### Finding a wanted maximum zone-centre phonon frequency without LO shift among crystals that contain lanthanum

The aim is to find, among 10 crystals that contain lanthanum, one with a maximum zone-centre phonon frequency without LO shift of 305.1 cm⁻¹ ± 7.0 cm⁻¹. Candidates are calculated one by one with PET-OMAD-S in UPET.

The mean atomic mass of each candidate is already known. It is listed below.

```
candidate     structure  mean atomic mass (u)
LaAl2       cubic Laves                 64.29
LaZnPO           P4/nmm                 62.82
LaCu5            P6/mmm                 76.11
LaScP            I4/mmm                 71.61
LaHg3        Cu3Au type                185.17
La3InN            Pm-3m                109.11
LaMg          CsCl type                 81.61
La2ZnAg4Pb         R-3m                122.73
RbLaCl4            R-3m                 61.03
RbLaAsCl            R3m                 83.69
```

Earlier results for crystals that contain lanthanum show that those with a higher mean atomic mass mostly have a lower maximum zone-centre phonon frequency without LO shift. This guides the choice.

The search begins with LaZnPO. The calculated maximum zone-centre phonon frequency without LO shift is 405.6 cm⁻¹. The result exceeds the target. We move to La3InN, with a higher mean atomic mass of 109.11 u, and get 185.1 cm⁻¹. A linear estimate from the last two results gives a mean atomic mass of about 83.92 u. The closest remaining candidate is RbLaAsCl (83.69 u), which gives 173.5 cm⁻¹. For RbLaAsCl, the value moved the wrong way. The mean atomic mass is therefore not the only factor. The search goes on. To bring the value up, a crystal with a lower mean atomic mass is chosen. This is LaAl2 (64.29 u), which gives 305.6 cm⁻¹. This crystal is the one that was looked for.